Here the target is a linear thermal expansion coefficient at 300 K of 14.11 ×10⁻⁶/K, within 0.60 ×10⁻⁶/K. There are 14 crystals that contain lithium to choose from. We work through them one at a time with PBEsol in Quantum ESPRESSO.

Each candidate's bulk modulus is already known from earlier work. Here they are.

| candidate | bulk modulus (GPa) |
|---|---|
| Li2AgGe (F-43m) | 61 |
| LiPN2 (I-42d) | 138 |
| LiAl2Pt (Heusler) | 134 |
| LiGa (Fd-3m) | 49 |
| LiCoO2 (R-3m) | 160 |
| Li2InAu (F-43m) | 63 |
| Li2Te (antifluorite) | 27 |
| Li8Te3S (Pm-3m) | 30 |
| LiO (P6_3/mmc) | 77 |
| LiNbO2 (P6_3/mmc) | 165 |
| BaLi (CsCl type) | 11 |
| Li8TeS3 (Pm-3m) | 37 |
| LiScPd2 (P4/mmm) | 109 |
| Li2AgSn (F-43m) | 56 |

Earlier results for crystals that contain lithium show a pattern. Those with a higher bulk modulus mostly have a smaller linear thermal expansion coefficient at 300 K. This guides our choice.

We begin with LiCoO2. It gives 11.26 ×10⁻⁶/K.

This is below the target. Next comes LiPN2, whose bulk modulus is lower: 138 GPa. It gives 6.98 ×10⁻⁶/K.

This goes the wrong way. LiPN2 breaks the rule of thumb, which shows that the bulk modulus alone does not decide. The search continues. A lower bulk modulus should bring the value up. So we try LiO, at 77 GPa. The result is 24.91 ×10⁻⁶/K.

Drawing a straight line through the last two results suggests a bulk modulus of about 114 GPa. Next is LiScPd2, which comes nearest with 109 GPa. It returns 13.77 ×10⁻⁶/K.

This crystal meets the target of 14.11 ×10⁻⁶/K. The search is complete.